### Locating the biaxial strain in the (001) plane at which Ge3Sn (P2_1/m) attains a prescribed density

This section follows a search for the biaxial strain in the (001) plane that gives Ge3Sn (P2_1/m) a density of 5.287 g/cm³, within 0.010 g/cm³, the density being calculated with r2SCAN in VASP 6.6.1. The calculations, however, can be carried out only at the settings -0.8, 0, +0.8 and +1.6 %, and the answer must therefore be sought among these values.

The search opens with a run at −0.8 %, which gives 5.483 g/cm³.

It is known that stretching a crystal usually lowers its density. With the current value too high, this fixes the side on which the search must continue, and the run with 0 % returned 5.420 g/cm³.

Taking the last two results as lying on a straight line gives an estimate of about +1.69 % for the target. The closest setting available is +1.6 %, where the calculation gives 5.292 g/cm³.

That is close enough to 5.287 g/cm³, so no further run is needed.